Goal: find which of 12 crystals of four elements has an effective hole mass of 3.396 mₑ, within 0.100 mₑ. The effective hole mass is calculated for one candidate at a time with PBE in VASP.

Earlier calculations give the minimum direct gap of every candidate:

<table>
<tr><th>candidate</th><th>structure</th><th>minimum direct gap (eV)</th></tr>
<tr><td>YTi2TaO8</td><td>I-4m2</td><td>2.7</td></tr>
<tr><td>BaBIF4</td><td>F-43m</td><td>5.0</td></tr>
<tr><td>CaMgTeSe</td><td>R3m</td><td>1.8</td></tr>
<tr><td>Ba2SrTi3O9</td><td>Pm</td><td>2.8</td></tr>
<tr><td>LiZnAsO4</td><td>I-4</td><td>3.3</td></tr>
<tr><td>Mg3Zn2Cd3S8</td><td>C2/m</td><td>1.0</td></tr>
<tr><td>RbAgIBr</td><td>R3m</td><td>2.2</td></tr>
<tr><td>Ta2PbAs2O9</td><td>I4/mmm</td><td>1.9</td></tr>
<tr><td>Al3Ga3P5N</td><td>Pmm2</td><td>1.2</td></tr>
<tr><td>ZnTl2SnS4</td><td>C2/m</td><td>1.0</td></tr>
<tr><td>ScAg3Cl4F2</td><td>I4/mmm</td><td>2.8</td></tr>
<tr><td>Y2AlGaN4</td><td>Pmm2</td><td>1.3</td></tr>
</table>

In crystals of four elements, minimum direct gap is a useful guide, since earlier results mostly pair a larger minimum direct gap with a larger effective hole mass.

The first candidate is Ba2SrTi3O9. Its effective hole mass comes out as 1.443 mₑ. That is below the target, so the next candidate should have a larger minimum direct gap: BaBIF4, whose minimum direct gap is 5.0 eV. It gives 4.375 mₑ. Since the value is too high, LiZnAsO4 is tried next for its smaller minimum direct gap of 3.3 eV. It gives 3.362 mₑ. The search ends here, with this crystal as the answer.